Which of 10 crystals of three elements has a maximum zone-centre phonon frequency without LO shift of 524 cm⁻¹, within 20 cm⁻¹? We calculated the maximum zone-centre phonon frequency without LO shift for one candidate at a time with SevenNet-l3i5 in SevenNet 0.13.0. The table gives the volume per atom of each candidate, taken from earlier calculations.

```
candidate         volume per atom (Å³)
La3ZrO (Pm-3m)                  26.273
ZrHf3Se8 (I-42m)                24.010
Sr4P2O (I4/mmm)                 26.782
AlIn4P5 (R3m)                   25.269
ZrSi4C5 (I-4)                   11.344
AlB6Sb7 (R3)                    19.974
Be4HgTe5 (I-4m2)                25.276
TaNbO4 (Cmmm)                   12.184
K2MgF4 (I4/mmm)                 15.507
Nb2Pb4O9 (P-3m1)                16.509
```

Going by earlier results for crystals of three elements, candidates with a larger volume per atom should mostly have a lower maximum zone-centre phonon frequency without LO shift, so the choice is made on that basis.

Starting with Sr4P2O, we obtain 355 cm⁻¹.

Too low. A smaller volume per atom should help, so AlB6Sb7 (19.974 Å³) comes next, giving 524 cm⁻¹.

That identifies the crystal sought, and no further candidates are needed.